Using revPBE in SIESTA 5.4.2, we calculate the net spin moment per atom of 11 films that contain iron one by one until one reaches 1.038 μB within 0.060 μB. The structures come from a prior relaxation with PBEsol. From earlier calculations, the density of states near the Fermi level of each candidate is known:

```
candidate          crystal structure                     film  DOS within 0.2 eV of the Fermi level (states/eV per atom)
Fe4Ni(100)                      C2/m                   17.2 Å                                                        0.9
Mn6Fe9Pt5(111)                     –  11 Å, Mn at the surface                                                        1.1
Fe9Pt5Ru6(111)                     –  11 Å, Ru at the surface                                                        1.3
SrFe2O3(100)                    Cmmm                    7.7 Å                                                        0.6
FePd3(111)                Cu3Au type                    8.8 Å                                                        0.8
FeCo4(110)                    I4/mmm                    5.2 Å                                                        1.2
Mg3Fe3Br2F10(100)                  –  10 Å, Br at the surface                                                        0.6
NbFeO4(100)                     Cmmm                   13.0 Å                                                        0.4
Fe3Pt(111)                Cu3Au type                    8.5 Å                                                        1.1
Fe2CoPd(110)                  P4/mmm                    3.8 Å                                                        0.9
Mn2CrFeAs4(010)                    –  12 Å, Fe at the surface                                                        0.7
```

Earlier work on films that contain iron shows the net spin moment per atom mostly rising together with the density of states near the Fermi level, so candidates with a higher density of states near the Fermi level are expected to have a larger net spin moment per atom. The search starts with Fe9Pt5Ru6(111) and yields 1.155 μB. Too high. The next candidate, FeCo4(110), has a lower density of states near the Fermi level (1.2 states/eV per atom) and yields 1.953 μB. The rule of thumb fails for FeCo4(110), whose result moves away from the target, showing that the density of states near the Fermi level does not settle everything. The search proceeds. Since the value lies above the target, we choose a lower density of states near the Fermi level and calculate FePd3(111) (0.8 states/eV per atom), which gives 1.055 μB. This crystal meets 1.038 μB, and the search concludes.